For WMoTe2SeS (Pmn2_1), the aim is a volume per atom of 22.62 Å³, within 0.06 Å³, by adjusting the biaxial strain in the (010) plane. Each run is calculated with MACE-MPA-0+D3(BJ) in MACE 0.3.16. No settings other than 0, +1.2, +2.4 and +3.6 % were accessible to the calculations.

The search starts at 0 %, which gives 21.84 Å³. It is known that stretching a crystal usually gives it more volume. As the current value is too low, the next run uses +2.4 % and gives 22.58 Å³. This lies within the tolerance, and the search ends after two runs.